Using MACE at the MACE-MPA-0 level, we calculate the density of 11 crystals of space group Pmm2 that contain germanium one at a time until a value of 4.70 g/cm³, within 0.20 g/cm³, is found. The table below lists the previously known mean atomic mass of each candidate.

```
candidate	mean atomic mass (u)
GeSnPb3C3	106.1
ZrHfGe2O6	51.1
Na2HgGeO4	47.9
HfTi2GeO8	39.6
SiGeSn2	84.5
SiGe3O8	31.2
HfSi2GeO8	36.3
Na2CdGeO4	36.9
Na2MgGeO4	25.9
Zr4Hf3Ge	121.6
Ti2Ta2Si3Ge	76.8
```

Earlier results for crystals of space group Pmm2 that contain germanium indicate that those with a higher mean atomic mass mostly also have a higher density, and this trend guides the choice of candidates. The first candidate, GeSnPb3C3, gives a density of 8.51 g/cm³. The result is above the target, so SiGe3O8, with a lower mean atomic mass of 31.2 u, is calculated next and gives 5.58 g/cm³. Since the result lies above the target, the next candidate should have a lower mean atomic mass. The choice is Na2MgGeO4 (25.9 u), giving 3.95 g/cm³. The search concludes without identifying a suitable crystal. The data gathered so far, together with the search criterion, place the required mean atomic mass in the range 25.9 u to 31.2 u, yet no candidate still awaiting calculation lies in this range. The nearest value, 3.95 g/cm³, belongs to Na2MgGeO4.